The task is to bring the effective electron mass of La4LuYO9 (Cm) to 1.281 mₑ, within 0.007 mₑ, by changing the biaxial strain in the (100) plane. Each run is a PBEsol calculation in VASP 6.6.1. We can only run the calculation at -0.5, 0, +0.5 and +1 %. No other settings are available.

At +0.5 %, the first run gives 1.349 mₑ. Too high. With only one point, the direction is unclear. A run at −0.5 % gives 1.259 mₑ. The runs at −0.5 % and +0.5 % bracket the target. The next run is at 0 %, in between. The result is 1.295 mₑ. There is no setting between −0.5 % and 0 %. The target, 1.281 mₑ, falls between their results, but neither is close enough. The best we can do is 0 %, which gives 1.295 mₑ. If the value changed linearly between the two, it would reach the target at about −0.19 %.

All runs described above are listed here in order.

| strain (%) | electron mass (mₑ) |
|---|---|
| 0.5 | 1.349 |
| −0.5 | 1.259 |
| 0 | 1.295 |